## Selecting among crystals of space group Cmc2_1 that contain nitrogen by Young's modulus

To find which of 9 crystals of space group Cmc2_1 that contain nitrogen reaches a Young's modulus of 143.9 GPa within 4.0 GPa, the candidates are calculated one after another with VASP at the PBEsol level. Previous calculations have established the mean nearest-neighbour distance for each candidate, and the table that follows gathers these results.

\begin{tabular}{lr}
\hline
candidate & mean nearest-neighbour distance (Å) \\
\hline
AlB2N3 & 1.6290 \\
Sc2AlN3 & 1.9643 \\
Ge2N2O & 1.7900 \\
Al3P2N & 2.0666 \\
Ti2N2O & 1.8432 \\
Al3As2N & 2.0995 \\
Al3PN2 & 1.9816 \\
Ga3As2N & 2.1296 \\
Si2N2O & 1.6706 \\
\hline
\end{tabular}

Among crystals of space group Cmc2_1 that contain nitrogen, earlier results indicate that a larger mean nearest-neighbour distance mostly goes together with a lower Young's modulus, which served as a guide in selecting the next candidate.

Beginning with Al3PN2, one obtains a Young's modulus of 202.2 GPa. As the result exceeds the target, the search turns to a crystal with a larger mean nearest-neighbour distance, namely Al3P2N (2.0666 Å), and obtains 145.8 GPa. This crystal is therefore the one that was sought, and the search ended there.